The aim is to find the share of Sb replaced by As at which the mean nearest-neighbour distance of MgAgSb (half-Heusler) reaches 2.799 Å, within 0.006 Å. Calculations with PET-OMAD-S in UPET are used to answer this. Runs can be performed at 0, 25, 50, 75 and 100 %, and at no settings in between.

At 75 %, the first calculation gives a value of 2.698 Å. This is too low, and a single run does not show which direction to go, so a second run is made at 25 %. It gives 2.753 Å. The result moved toward the target without reaching it, and we continue to 0 %, which yields 2.801 Å. That value is close enough to the target of 2.799 Å, and no further runs are needed. By interpolation between the results, a value of exactly 2.799 Å corresponds to about 1.0 %.